### Finding the biaxial strain in the (010) plane at which Zn3CdTe2S2 (Cmm2) has the desired volume per atom

At what biaxial strain in the (010) plane does the volume per atom of Zn3CdTe2S2 (Cmm2) reach 24.771 Å³, within 0.060 Å³? This is determined by calculations with Stillinger-Weber in LAMMPS. Only the settings -2, -1, 0, +1 and +2 % are available for runs.

The search begins at 0 %, with a result of 25.320 Å³. As stretching a crystal usually gives it more volume, and the present result is too high, the setting −2 % lies on the appropriate side. Its run gives 24.734 Å³. The target is reached at −2 %, where the value is 24.734 Å³.